### Finding the biaxial strain in the (110) plane that gives Ba2RuO4 (I4/mmm) a chosen maximum atomic spin moment

For Ba2RuO4 (I4/mmm), we want to find the biaxial strain in the (110) plane at which the maximum atomic spin moment comes to 0.956 μB, within 0.009 μB. We answer this with calculations using PBE in Quantum ESPRESSO 7.5. We cannot choose any setting we like here. The only ones we can run are -1.5, 0, +1.5 and +3 %.

Our first calculation is at 0 %, and the result is 0.904 μB.
This is too low. From one run alone we cannot tell which way to move, so a second run is made at +3 %. It gives 1.033 μB.
The last two runs define a straight line, and that line reaches the target near +1.2 %. The closest setting on offer is +1.5 %. It gives 0.950 μB.
That result lies within the tolerance, and we can stop here. The search took three runs.

Here is a summary of each run in this example, in the same order as they were carried out.

```json
[
  {"strain (%)": 0, "max. spin moment of an atom (μB)": 0.904},
  {"strain (%)": 3, "max. spin moment of an atom (μB)": 1.033},
  {"strain (%)": 1.5, "max. spin moment of an atom (μB)": 0.950}
]
```